## Which strain along [100] under uniaxial stress gives W8SiCN6 (Fmm2) the density we want?

I want the density of W8SiCN6 (Fmm2) to come to 15.50 g/cm³, within 0.01 g/cm³, and I search for the strain along [100] under uniaxial stress that achieves this with PBEsol calculations in VASP 6.6.1. Runs are available at -3, -2, -1 and 0 % and at no other setting.

I begin with 0 %, which yields 15.39 g/cm³.

The current result is too low. I use the fact that stretching a crystal usually lowers its density to choose the side, and run -1 %. The result is 15.45 g/cm³.

A straight line through the last two runs reaches the target at about -1.8 %. The nearest setting available is -2 %, and it gives 15.50 g/cm³.

That is close enough to 15.50 g/cm³, and the search ends.